### Crystals that contain aluminium: selection by band gap

This entry seeks a crystal with a band gap of 0.7 eV, within 0.1 eV, among 11 crystals that contain aluminium. Each candidate is calculated in turn with LDA, using CP2K. The calculations start from structures relaxed beforehand with PBEsol.

The candidates and their known mean atomic masses are listed here.

```
candidate    structure  mean atomic mass (u)
Sc2AlInO6        P-6m2                    33
ScAlO3             R32                    24
Al3InAs4        I4/mmm                    62
Al5InAs3P3          Cm                    47
Na2AlNiF7         Imma                    24
AlFe3Si          Pm-3m                    45
ScAlGa2O6           P1                    31
AlIn                Pm                    71
AlBSbP             R3m                    48
ScAl2GaN4        P-42m                    28
AlGa3SbAsP2       Amm2                    62
```

The choice is guided by earlier results for crystals that contain aluminium, in which a higher mean atomic mass is mostly accompanied by a smaller band gap.

The first calculation, for Al5InAs3P3, yields 1.2 eV. With the result above the target, Al3InAs4 follows, having a mean atomic mass of 62 u, which is higher. Its result is 0.0 eV. Linear estimation from the last two results points to a mean atomic mass near 53 u. AlBSbP, whose mean atomic mass is 48 u, is the closest left, and it gives 0.7 eV. With the target of 0.7 eV met within the tolerance, the search ends here, after three runs, with this crystal.